# Which pressure gives ZnS (zinc blende) the wanted minimum direct gap

The question is at which pressure the minimum direct gap of ZnS (zinc blende) reaches 2.102 eV, within 0.020 eV. I answered it with PBE calculations in VASP. We can only run the calculations at 0, 1.5, 3 and 6 GPa.

At 0 GPa, the first run gives 2.015 eV.

With the first run at the limit of the range giving a value that was too low, every remaining setting lies on one side of it. Next in line was 1.5 GPa, which gave 2.105 eV. That is within the tolerance of the target, so the search ends here.